Search over biaxial strain in the (11-20) plane for Rb5CuSe3 (P-62m), target mean nearest-neighbour distance 3.011 Å within 0.001 Å, using PBE in the unnamed code. The settings are limited to 0, +1, +2 and +3 %.

At 0 % the result is 3.003 Å. The result so far is too low, and stretching a crystal usually moves its atoms apart. +2 % is therefore next and gives 3.008 Å. A straight line through the last two runs reaches the target near +3.2 %. The nearest available setting is +3 %, which gives 3.012 Å. This lies within tolerance. No further runs are needed.